The target was a Young's modulus of 201 GPa, within 1 GPa, among 13 crystals that contain lithium. Calculations used SevenNet-0 in SevenNet, one candidate at a time.

The formation energy of each candidate was known from earlier calculations and is listed below.

| candidate | formation energy (eV/atom) |
|---|---|
| LiNbS2 (P-6m2) | -1.0309 |
| NaLi3Ta4O12 (R32) | -2.7120 |
| LiSbF4 (R-3m) | -2.3694 |
| LiCuAgTeS3I (P1) | -0.3737 |
| LiLa3In4 (I4mm) | -0.4958 |
| Li2Ga2Se3S (C2) | -0.9410 |
| Li3Cu (Cu3Au type) | 0.0152 |
| Li7InO4 (C2/m) | -1.4294 |
| BaLiBi (P-62m) | -0.8126 |
| Na2Li2SeS (R3m) | -1.1172 |
| Li2Ga2TeSe3 (C2) | -0.8414 |
| LiGaSe2 (I-42d) | -0.9157 |
| Li2TaNbO6 (Amm2) | -2.5011 |

Among crystals that contain lithium, a higher formation energy had mostly gone with a lower Young's modulus in earlier results. The search used this as a guide, within crystals that contain lithium only.

The first candidate was Li2Ga2Se3S, with a calculated Young's modulus of 41 GPa. Since the value fell short of the target, Li2TaNbO6 was chosen for its lower formation energy of -2.5011 eV/atom. Its result was 53 GPa. The result lay below the target. The next candidate, NaLi3Ta4O12, had a lower formation energy (-2.7120 eV/atom) and gave 201 GPa. The match was found here, after three runs.